# Minimum optical phonon frequency across crystals of space group I4/mmm: finding a match to the target

Out of 12 crystals of space group I4/mmm, which one has a minimum optical phonon frequency of 174.67 cm⁻¹ within 6.00 cm⁻¹? Candidates are calculated one at a time with LDA in Quantum ESPRESSO 7.5 to answer this. Each candidate comes with a known mean atomic mass, listed here.

| candidate | mean atomic mass (u) |
|---|---|
| TiGe3 | 66.44 |
| BaRh2P2 | 81.02 |
| SrRh2P2 | 71.08 |
| BaO2 | 56.44 |
| HfTi2C3 | 51.71 |
| SrPd2As2 | 90.06 |
| NaBrF | 40.63 |
| TiH2 | 16.63 |
| Ca4P2O | 34.04 |
| Fe2Ni | 56.79 |
| CaRh2P2 | 61.57 |
| Zr2N2O | 45.29 |

Earlier results for crystals of space group I4/mmm show that those with a higher mean atomic mass mostly have a lower minimum optical phonon frequency, which helps guide the choice of the next candidate.

The search begins with BaO2, for which the minimum optical phonon frequency is 183.40 cm⁻¹. The result is too high, so a crystal whose mean atomic mass is higher comes next. That is Fe2Ni (56.79 u), which gives 173.04 cm⁻¹. This crystal fits the requirement, so no further candidates need to be checked.